**Finding the biaxial strain in the (100) plane that gives Zn2BrN (Pnma) a chosen in-plane stress**

The question now is at which biaxial strain in the (100) plane the in-plane stress of Zn2BrN (Pnma) reaches -1.544 GPa, to within 0.200 GPa. I answer it with MACE-MPA-0+D3(BJ) calculations in MACE. The runs I have available cover -2.4, -1.2, +1.2 and +2.4 % and nothing in between.

I begin at +2.4 %, which gives 1.982 GPa.

So far the result is too high, and I know that more stretching needs more tensile stress. That points me to +1.2 %. It gives 1.018 GPa.

A linear estimate based on the last two runs points to about -2.0 %. At -2.4 %, the nearest available setting, the result is -2.235 GPa.

If the value changed linearly, the target would be reached at about -1.6 %. The closest available setting is -1.2 %. It gives -1.081 GPa.

The search stops here without success. The results for -2.4 % and -1.2 % enclose -1.544 GPa, but both fall outside the tolerance. Of the two, -1.2 % comes closest with -1.081 GPa. A linear estimate between them gives about -1.7 %.